This section searches for the biaxial strain in the (0001) plane that brings the mean nearest-neighbour distance of BaAlGeH (P3m1) to 2.170 Å, to within 0.002 Å, using PBEsol calculations in Quantum ESPRESSO. Calculations can be run only at the settings -2, -1, 0, +1 and +2 %, so the answer has to be taken from among these values.

The result of the first run, at 0 %, is 2.148 Å. It is known that stretching a crystal usually moves its atoms apart. As the value obtained so far is too low, the search moves to +1 %, and the result there is 2.159 Å. The last two results, joined by a straight line, reach the target at about +2.0 %. A run at +2 %, the nearest setting, gives 2.170 Å. The result lies within the tolerance, and the search stops here.